This search determines which of 13 crystals that contain germanium reaches a band gap of 3.20 eV within 0.10 eV. The band gap is obtained with r2SCAN in the unnamed plane-wave code, for one candidate per run. Atomic positions and cell parameters were taken from a preceding PBE relaxation. The following table gives the mean atomic mass of every candidate, which is available in advance.

| candidate | mean atomic mass (u) |
|---|---|
| SiGe4SnN8 (R3m) | 39 |
| TiCo6Ge6 (P6/mmm) | 64 |
| Si4GeC5 (R3m) | 25 |
| Ni2SiGe (P2_1/m) | 55 |
| Li2GeSe3 (Cc) | 54 |
| Pt2Ru2Si3Ge (Pm) | 94 |
| Ge2Bi2Te5 (Cm) | 133 |
| Ga2SiGeO7 (Cm) | 32 |
| Cu2GeSnO6 (R3) | 41 |
| Ni2Pd2Si3Ge (Pm) | 61 |
| CoNiRuGe6 (P3m1) | 73 |
| HfTiGe2O8 (Cm) | 42 |
| Mg2TiGeO6 (R3) | 27 |

Among crystals that contain germanium, a higher mean atomic mass has mostly gone with a smaller band gap in earlier results. The next candidate is chosen on this basis.

Run 1, Li2GeSe3: 1.94 eV. To raise the result, Mg2TiGeO6 is chosen, whose mean atomic mass is lower (27 u). Its value is 3.64 eV. The two most recent results, on a straight line, reach the target at a mean atomic mass of approximately 34 u. Calculated next: Ga2SiGeO7 (32 u), with 3.15 eV. This crystal is the one sought, and the search ends.